Calculations with G0W0@LDA in ABINIT are used to find the pressure at which KLiH2S2 (P-4m2) has a minimum direct gap of 4.389 eV, to within 0.080 eV. Relaxation of the structures had been carried out beforehand with PBEsol. No settings other than 0, 4, 8, 12 and 16 GPa were considered in the runs.

At 4 GPa, the first run yields 5.009 eV. The value is too high. Since one run does not show which way to go, a second run is made at 8 GPa, giving 4.436 eV. The target of 4.389 eV is met within the tolerance, and the search is stopped.